**Finding the thickness of a hydrogen-capped film with (110) faces at which SiC (zinc blende) has the wanted electron affinity**

We want to find the thickness of a hydrogen-capped film with (110) faces at which the electron affinity of SiC (zinc blende) comes to 2.15 eV, to within 0.03 eV, using HSE06@PBE calculations in GPAW. Before these calculations, the structures had already been relaxed with r2SCAN. Only the settings 4.6, 6.2, 7.7 and 9.2 Å are available for runs.

The search begins at 6.2 Å, with a result of 2.32 eV. Too high, and with one run we do not know in which direction to change the setting. The second run, at 7.7 Å, gives 2.67 eV.

The value moved the wrong way, so the next setting is 4.6 Å, on the other side, with a result of 2.14 eV. The value is within the tolerance, and we stopped the search at this point, after three runs in total.

The table below lists all runs described above, in the order in which they were made.

| thickness (Å) | electron affinity (eV) |
|---|---|
| 6.2 | 2.32 |
| 7.7 | 2.67 |
| 4.6 | 2.14 |